### Finding the biaxial strain in the (0001) plane that gives AlInO3 (R3c) the right volume per atom

This search looks for the biaxial strain in the (0001) plane that brings the volume per atom of AlInO3 (R3c) to 10.36 Å³, to within 0.02 Å³, using PBEsol in GPAW. Because runs can only be performed at 0, +0.75, +1.5 and +2.25 %, the question comes down to choosing among these settings.

The first run, at +1.5 %, gives 10.45 Å³. It is known that stretching a crystal usually gives it more volume. Since the value found so far is too high, the search shifts accordingly to +0.75 %, where the result is 10.35 Å³. This is within the tolerance of the target value, so no further runs are needed.